At what pressure does the density of AlIn4P5 (Imm2) reach 4.59 g/cm³, within 0.02 g/cm³? Calculations with MACE-MPA-0 in MACE 0.3.16 answer this. Runs are possible only at 0, 2, 4, 6 and 8 GPa.

The first setting tried is 0 GPa. It yields 4.20 g/cm³. So far the result is too low. We know that pressure raises the density. That points to 4 GPa, which gives 4.41 g/cm³. A straight line through the last two results points to 7.4 GPa. The nearest setting we can use is 8 GPa. It gives 4.59 g/cm³. That is within the tolerance, so no further run is needed. Total: three runs.